The target is a density of 4.18 g/cm³, with a tolerance of 0.20 g/cm³, and the candidates are 13 crystals of four elements. Their density is calculated one by one with PBEsol in VASP. The known values of the mean atomic mass for the candidates are collected in the following table.

```
candidate             mean atomic mass (u)
LiMnPO4 (P-42c)                         22
Mg2Cd2TeSe3 (C2)                        80
Ba3In2Cl2O5 (I4/mmm)                    66
ScTaFeRu (P4mm)                         96
Sc3Al2InN6 (P31m)                       32
Ag2WGeSe6 (R3)                          95
ZrHfCN (I-4m2)                          74
Zn3Be2Se4S (R3m)                        56
TiTa2NbO8 (P-1)                         53
CdHg2SnTe4 (P4/mmm)                    143
Zn5TeSe2S2 (I4mm)                       68
Ta2NbCr3C6 (Pmmm)                       57
Zn6Te3Se2S (Pm)                         80
```

Earlier results suggest a useful rule for crystals of four elements: where the mean atomic mass is higher, the density is mostly higher as well. The search followed this rule in choosing candidates.

As a starting point, TiTa2NbO8 is calculated, giving a density of 7.65 g/cm³. Since the result lies above the target, the next candidate should have a lower mean atomic mass. This is LiMnPO4, with 22 u, and its calculation gives 2.98 g/cm³. By a linear estimate from the last two runs, the target lies at a mean atomic mass of about 30 u. The calculation for the nearest remaining candidate, Sc3Al2InN6 with 32 u, gives 4.15 g/cm³. This crystal therefore meets the target of 4.18 g/cm³, and no further candidates need to be examined.